At which biaxial strain in the (111) plane does the density of FeNi2S4 (spinel) reach 5.036 g/cm³, within 0.007 g/cm³? We answer this with PBEsol calculations in VASP. Settings available for runs: -1.5, -0.75, 0, +0.75 and +1.5 %. Intermediate values are not covered.

The first run, at -1.5 %, gives 5.138 g/cm³.

The value so far is too high. Since stretching a crystal usually lowers its density, the next setting is -0.75 %, which gives 5.104 g/cm³.

A linear estimate from the last two points puts the target near +0.75 %. We run at +0.75 %, the closest setting, and get 5.036 g/cm³.

That is close enough to the target of 5.036 g/cm³, and no further runs are needed.